## Screening of crystals that contain rubidium for a target maximum zone-centre phonon frequency without LO shift

To identify a crystal with a maximum zone-centre phonon frequency without LO shift of 442.3 cm⁻¹ (tolerance 30.0 cm⁻¹) among 12 crystals that contain rubidium, PBE calculations were run in Quantum ESPRESSO 7.5 for one candidate at a time.

The volume per atom of each candidate, known from earlier calculations, is listed below.

```
candidate         structure  volume per atom (Å³)
RbZnF3     cubic perovskite                  14.7
Rb2LiFeF6             P-3m1                  16.4
CsRbSnCl6             F-43m                  32.9
RbIO3                   R3m                  20.0
RbBiO2                 R-3m                  19.1
CsRbSnI6              F-43m                  47.5
Rb5ICl4              P4/mmm                  39.8
Rb2S3                Cmc2_1                  32.1
RbKGeF6                P3m1                  16.4
RbIO4                 F-43m                  25.8
Rb2Se          antifluorite                  44.6
RbBF4                P4/mbm                  12.9
```

Among crystals that contain rubidium, earlier results showed that the maximum zone-centre phonon frequency without LO shift was mostly lower where the volume per atom was larger, and candidates were chosen accordingly.

1. The search began with Rb5ICl4, which gave 152.9 cm⁻¹.
2. The result was too low, so a crystal with a smaller volume per atom was chosen next: Rb2S3, with a volume per atom of 32.1 Å³. It gave 454.3 cm⁻¹.

This crystal was therefore the one sought, and the search ended.